# The mean nearest-neighbour distance of Al4InSb5 (R3m) as a function of pressure

The search concerns Al4InSb5 (R3m) and asks which pressure brings its mean nearest-neighbour distance to 2.6564 Å, within 0.0020 Å. The answer is obtained from r2SCAN calculations in VASP. Calculations are available only at 0, 1, 2 and 3 GPa.

The first run, at 0 GPa, gives 2.6859 Å. The value obtained so far is too high. Since pressure usually brings the atoms closer together, the next setting is 2 GPa, which gives 2.6561 Å. This lies within the tolerance, and no further runs are required.